## Maximum atomic spin moment across crystals that contain aluminium: progress toward a match

The question for this part of the work was which of 13 crystals that contain aluminium reaches a maximum atomic spin moment of 3.92 μB, within 0.20 μB. We answered it with PBE+U calculations in VASP, one candidate after another. Previous calculations provide the volume per atom for all candidates, which are summarised in the table that follows.

| candidate | structure | volume per atom (Å³) |
|---|---|---|
| Gd2Al3Pt6 | R-3c | 18.4 |
| GdAl4Ga2Fe6 | Immm | 14.2 |
| AlFeAg2F7 | Imma | 13.5 |
| Ca2MnAlO5 | Ima2 | 12.3 |
| EuAl2Ge | Pnma | 22.5 |
| SrAlNiO4 | C2 | 14.4 |
| AlGaNi3O6 | Cm | 11.1 |
| Al3FeCo2O8 | R-3m | 10.1 |
| Zn4CrAlO7 | P6_3/mmc | 11.4 |
| Eu4Al2Si3 | P6_3/mmc | 25.6 |
| AlGaNiO4 | Imma | 10.2 |
| AlInNi2O5 | P6_3/mmc | 11.5 |
| V3AlPb4O13 | R3m | 12.7 |

Since earlier work on crystals that contain aluminium found that a larger volume per atom usually accompanies a larger maximum atomic spin moment, the candidates were chosen with this in mind. For EuAl2Ge, the first candidate, the maximum atomic spin moment turned out to be 6.72 μB. The result was too high. We therefore chose a candidate with a smaller volume per atom, Gd2Al3Pt6 with 18.4 Å³, and obtained 6.90 μB. The result for Gd2Al3Pt6 moved away from the target, contrary to the rule of thumb, so the volume per atom is evidently not all that counts. We continued the search from there. With the value above the target, we moved to Ca2MnAlO5, whose volume per atom of 12.3 Å³ is smaller, and found 3.85 μB. The search therefore stopped with this crystal as the one being looked for.